Which of 10 crystals of three elements has a formation energy of −2.07 eV/atom, within 0.10 eV/atom? We calculate the formation energy one candidate at a time with LDA in VASP.

Known values of the mean atomic mass for the candidates:

| candidate | structure | mean atomic mass (u) |
|---|---|---|
| MnSiSb2 | P3m1 | 81.64 |
| HfVO4 | Pmc2_1 | 48.90 |
| GeSn2C | P3m1 | 80.52 |
| TiWC2 | R-3m | 63.93 |
| Al4Pt3Rh | R3 | 99.51 |
| Ge2TeSe | R-3m | 87.96 |
| CdFeF4 | P4/mmm | 40.71 |
| GaInO3 | P6_3/mmc | 46.51 |
| Ta4Al11Rh | C222 | 70.22 |
| SrRhGe3 | I4mm | 81.68 |

In crystals of three elements, a higher formation energy mostly goes with a higher mean atomic mass, according to earlier results. This guides the search.

We start with Al4Pt3Rh, which gives −1.04 eV/atom.

Too high. Next is SrRhGe3, whose mean atomic mass is lower, at 81.68 u. The result is −0.65 eV/atom.

This breaks the rule of thumb: SrRhGe3 lands further from the target. The mean atomic mass is only a rough guide. The search goes on. Since the result is too high, the next candidate has a lower mean atomic mass: TiWC2, at 63.93 u, giving −0.53 eV/atom.

TiWC2 goes the wrong way, against the rule of thumb. The mean atomic mass alone does not decide the result. Since the result is too high, the next candidate has a lower mean atomic mass: CdFeF4, at 40.71 u, giving −2.10 eV/atom.

That matches −2.07 eV/atom. The search ends after four runs.